Among 10 films that contain magnesium, we look for a surface energy of 0.756 J/m², within 0.007 J/m². Calculations with MEAM in LAMMPS handle one candidate at a time. Each candidate's mean nearest-neighbour distance is already known from past calculations. The table gathers them in one place.

| candidate | crystal structure | film | mean nearest-neighbour distance (Å) |
|---|---|---|---|
| MgAl2(11-20) | P-3m1 | 5.9 Å | 2.8286 |
| MgAl7(11-20) | R-3m | 4.3 Å | 2.7526 |
| MgAl5(010) | C2/m | 5.8 Å | 2.8194 |
| MgAl(10-10) | R-3m | 7.0 Å | 2.8680 |
| CaMg2(10-10) | P6_3/mmc | 10.8 Å | 3.1942 |
| MgAl4(10-11) | R-3m | 7.6 Å | 2.8191 |
| Li3Mg2(001) | C2/m | 8.9 Å | 2.8709 |
| Li5Mg(10-10) | P-62m | 4.6 Å | 2.9618 |
| LiMg2(10-10) | R32 | 6.3 Å | 2.9065 |
| CaMg(100) | Cmmm | 5.9 Å | 3.3366 |

Among films that contain magnesium, a larger mean nearest-neighbour distance usually goes with a lower surface energy. The search uses this as a guide.

The search opens with MgAl(10-10). Its surface energy is 0.661 J/m².

The result falls short. We turn to a crystal with a smaller mean nearest-neighbour distance: MgAl7(11-20), at 2.7526 Å. Its result is 0.760 J/m².

This crystal matches 0.756 J/m² closely enough. The search is over.